**Finding the share of Al replaced by Ga that gives MgAl2O4 (spinel) the required longitudinal speed of sound**

We want the share of Al replaced by Ga at which MgAl2O4 (spinel) has a longitudinal speed of sound of 9.785 km/s, to within 0.100 km/s. The runs below use HSE06 in VASP. For this question, the choice is limited to 0, 25, 75 and 100 %, since those are the only settings at which runs are possible.

The first run, at 75 %, gives 8.045 km/s. The value is below the target. With only one point we cannot tell the direction, so we try 100 %, which gives 7.633 km/s.

The last step went the wrong way, so the next run is at 0 %, on the other side. It gives 9.830 km/s. This falls inside the tolerance, so no further runs are needed. In total the search took three runs. For reference, interpolating between the runs puts exactly 9.785 km/s at about 1.9 %.